# Finding the share of Ga replaced by Al at which Ga4SbAs2P (Cm) reaches a given density

Using MACE-MPA-0 in MACE, we search for the share of Ga replaced by Al at which the density of Ga4SbAs2P (Cm) lies within 0.1 g/cm³ of 3.6 g/cm³. In this exercise the calculations can be carried out only at the settings 0, 25, 50, 75 and 100 %, so the answer must be chosen from among these values.

We begin at 75 % and obtain 3.9 g/cm³.
We are above the target and do not yet know the direction to move in, so we calculate at 100 % as well and get 3.6 g/cm³.
The result is within the tolerance of the target, so we stop here, having made two runs.